Finding the share of Te replaced by S at which CdHgTeSe (Pmm2) reaches a set mean nearest-neighbour distance

Question: at which share of Te replaced by S does the mean nearest-neighbour distance of CdHgTeSe (Pmm2) reach 2.608 Å, within 0.007 Å? I answer it with MACE-MPA-0+D3(BJ) calculations in MACE. My calculations are restricted to 0, 25, 50, 75 and 100 %, so the answer has to come from those runs.

I start at 25 %, which gives 2.672 Å. Too high, and the direction is unknown after one run. Second run at 75 %: 2.607 Å. That is within the tolerance. At 75 % the value is 2.607 Å, reached after two runs.